We sought the thickness of a film with (010) faces at which the density of states near the Fermi level of TiAl4W (Amm2) reaches 0.74 states/eV per atom, within 0.01 states/eV per atom, using PBE calculations in SIESTA. Within this study, runs can be made at 3.9, 5.8, 7.7 and 9.6 Å and at no other setting.

The first run, at 3.9 Å, gives 0.84 states/eV per atom. 5.8 Å was tried next, because the first run, made at the end of the range of settings, gave a value that was too high and left candidates on one side only. It gave 0.82 states/eV per atom. The last step went in the right direction but not far enough, so we continued to 7.7 Å, which gives 0.73 states/eV per atom. No further settings were tried, as this value falls within the tolerance. The search thus required three runs.

Below, each run discussed in this section is listed in the sequence in which it was made.

```
thickness (Å)  DOS within 0.2 eV of the Fermi level (states/eV per atom)
3.9                                                                 0.84
5.8                                                                 0.82
7.7                                                                 0.73
```